This search looks for the biaxial strain in the (100) plane at which the volume per atom of TiNbV2O8 (Cmmm) equals 10.813 Å³ within 0.030 Å³. Each run is a PBEsol calculation in the unnamed plane-wave code. In this workflow I am limited to the settings -1.2, 0, +1.2 and +2.4 %.

Starting at 0 %, I get 10.390 Å³. So far the result has been too low. Stretching a crystal usually gives it more volume, which is why I chose +2.4 % for the next run. The result was 10.798 Å³. With that, the target is met and no further runs are needed.